Which of 14 films that contain gallium has an electron affinity of 3.730 eV, within 0.040 eV? To find out, we run LDA calculations in GPAW, one candidate per run. So we start from what earlier calculations give for the band gap of each candidate:

<table>
<tr><th>candidate</th><th>crystal structure</th><th>film</th><th>band gap (eV)</th></tr>
<tr><td>AlGa2Sb3(11-20)</td><td>P3m1</td><td>8.6 Å</td><td>0.585</td></tr>
<tr><td>GaInSbAs(11-20)</td><td>P3m1</td><td>4.2 Å</td><td>1.398</td></tr>
<tr><td>GaAlSb2(11-20)</td><td>R3m</td><td>4.3 Å</td><td>1.169</td></tr>
<tr><td>GaP(110)</td><td>–</td><td>8 Å, P at the surface</td><td>1.102</td></tr>
<tr><td>GaSb(110)</td><td>zinc blende</td><td>4.3 Å</td><td>0.968</td></tr>
<tr><td>AlGa4As5(010)</td><td>Cm</td><td>4.0 Å</td><td>1.560</td></tr>
<tr><td>GaInTe2(11-20)</td><td>R-3m</td><td>4.2 Å</td><td>0.393</td></tr>
<tr><td>BeGaAgS3(100)</td><td>P-1</td><td>9.7 Å</td><td>0.600</td></tr>
<tr><td>GaAs(10-10)</td><td>wurtzite</td><td>3.4 Å</td><td>1.743</td></tr>
<tr><td>Al3GaSbAs3(010)</td><td>Cm</td><td>4.1 Å</td><td>1.613</td></tr>
<tr><td>GaCuSe2(110)</td><td>I-42d</td><td>5.9 Å</td><td>0.515</td></tr>
<tr><td>AgGaS2(110)</td><td>I-42d</td><td>7.9 Å</td><td>1.664</td></tr>
<tr><td>Ga3Sb2As(100)</td><td>I-4m2</td><td>4.2 Å</td><td>0.765</td></tr>
<tr><td>Ga2GeTe(11-20)</td><td>R3m</td><td>4.2 Å</td><td>1.068</td></tr>
</table>

Here is what guides the choice: among films that contain gallium, a larger band gap mostly goes with a smaller electron affinity, going by earlier results. The search opens with GaInSbAs(11-20), with an electron affinity of 3.861 eV. That is too high, so a crystal with a larger band gap comes next: AlGa4As5(010), with a band gap of 1.560 eV. It gives 3.944 eV. So AlGa4As5(010) is a step the wrong way, which tells us there's more to this than the band gap. To lower the result, the next crystal has a larger band gap: GaAs(10-10), 1.743 eV, giving 3.749 eV. So the search ends at GaAs(10-10), with 3.749 eV, after three runs.